We looked for a crystal with a band gap of 0.28 eV, give or take 0.07 eV, among 11 crystals that contain sulfur. Candidates were calculated one by one with PBEsol in VASP.

Earlier calculations have already provided the formation energy for all candidates. They are:

| candidate | structure | formation energy (eV/atom) |
|---|---|---|
| MgCd3HgS5 | R3m | −0.686 |
| Cd3GeS4 | R3m | −0.478 |
| TiSn3Te4S4 | C2/m | −0.427 |
| CsKS | half-Heusler | −1.034 |
| NaNbS3 | Amm2 | −0.868 |
| ZrAg2PbS4 | C2/m | −0.706 |
| Li2AuAsS4 | P-42m | −0.498 |
| Cd3HgS4 | Cm | −0.507 |
| Zn5Te2SeS2 | R3m | −0.559 |
| GaIn3S4 | I-42m | −0.488 |
| AlGaHgS4 | I-4 | −0.709 |

Since earlier results for crystals that contain sulfur show a higher formation energy mostly going with a smaller band gap, the search follows that pattern when choosing candidates.

We start with Cd3HgS4, which gives 0.60 eV. That is too high, so next comes a crystal with a higher formation energy: TiSn3Te4S4, at −0.427 eV/atom. It gives 0.00 eV. A straight line through the last two results puts the target at a formation energy of about −0.464 eV/atom. Of the crystals left, Cd3GeS4 comes nearest (−0.478 eV/atom) and gives 0.00 eV. Too low. We move to a lower formation energy and try Li2AuAsS4 (−0.498 eV/atom), which gives 0.28 eV. This is the crystal the search was after, found after four runs.